For SiO2 (C2/c), we search for the strain along [001] under uniaxial stress at which the band gap equals 5.715 eV within 0.001 eV. All runs use PBEsol in GPAW. The set of possible settings consists of -1.6, -0.8, 0, +0.8 and +1.6 % and nothing in between.

At 0 %, the first calculation yields 5.699 eV. This falls short of the target, and one point cannot tell the direction. A second run at +1.6 % gives 5.603 eV. We reverse direction and run at -1.6 %, which gives 5.715 eV. The result meets the target 5.715 eV within the tolerance, and we stop here after three runs.